Among 15 crystals that contain tantalum, I wanted one with a formation energy of −0.27 eV/atom, to within 0.04 eV/atom. The formation energy was calculated with PBE+D3(BJ) in GPAW 26.7.0 for one candidate at a time. The table below lists the mean atomic mass of each candidate, which was already known.

| candidate | structure | mean atomic mass (u) |
|---|---|---|
| TaMoSe4 | P-3m1 | 99 |
| TaNb3Se8 | P3m1 | 91 |
| TaVSe2S2 | P3m1 | 76 |
| Ta2W2Te3Se5 | P3m1 | 126 |
| TaFeS4 | P-6m2 | 61 |
| TaPt2Se2S4 | P-3m1 | 95 |
| TaS2 | P6_3/mmc | 82 |
| TaAlCl8 | P2 | 49 |
| Ta2W2Se7S | P3m1 | 110 |
| TaW3SeS7 | P3m1 | 86 |
| Ta3VSeS7 | P3m1 | 75 |
| TaSnS4 | P-6m2 | 71 |
| ScTaTe2Se2 | P3m1 | 107 |
| TaWTe3Se | Pm | 138 |
| TaWTe4 | Cm | 146 |

Earlier results for crystals that contain tantalum show that those with a higher mean atomic mass mostly have a higher formation energy. I used this to guide the choice.

I began with Ta3VSeS7 and got −1.08 eV/atom.

To bring the value up I chose TaWTe4, with a higher mean atomic mass (146 u). It gives −0.20 eV/atom.

By a straight line through the two latest results, the target lies near a mean atomic mass of 140 u. So next is TaWTe3Se, at 138 u: −0.29 eV/atom.

That is close enough to −0.27 eV/atom, so the search ends with this crystal.